Which of the crystals that contain niobium has the longitudinal speed of sound we want

Which of these 10 crystals that contain niobium has a longitudinal speed of sound of 5.721 km/s, within 0.200 km/s? We find out by running PBE in VASP 6.6.1 on one candidate at a time. Earlier calculations already give the volume per atom of each candidate, so we list them here.

```
candidate,structure,volume per atom (Å³)
Ta7Nb,Im-3m,18.281
Li2NbVO6,R-3,10.096
LiNbO3,R3c,10.870
TaNbN2,Amm2,10.741
Zr3NbN4,Pm-3m,11.788
NbW3,Fm-3m,16.526
LiNbO3,R-3,11.444
Nb2CN,P4/mmm,11.022
ZrNbN2,P4/mmm,11.446
NbCu3S4,P-43m,21.276
```

If we look at earlier results for crystals that contain niobium, a larger volume per atom mostly comes with a lower longitudinal speed of sound. We choose the next candidate with that in mind.

We try Li2NbVO6 first and find 8.143 km/s. Since we're above the target, we try NbW3, with its larger volume per atom of 16.526 Å³. It gives 5.151 km/s. Since we're below the target, we try Zr3NbN4, with its smaller volume per atom of 11.788 Å³. It gives 7.858 km/s. Look at what the three runs give us. Together with the search rule, they say the crystal we want has a volume per atom between 11.788 Å³ and 16.526 Å³, with 5.721 km/s as the aim. No candidate we have not tried yet lands in that range, so the search stops here. The nearest value belongs to NbW3, at 5.151 km/s.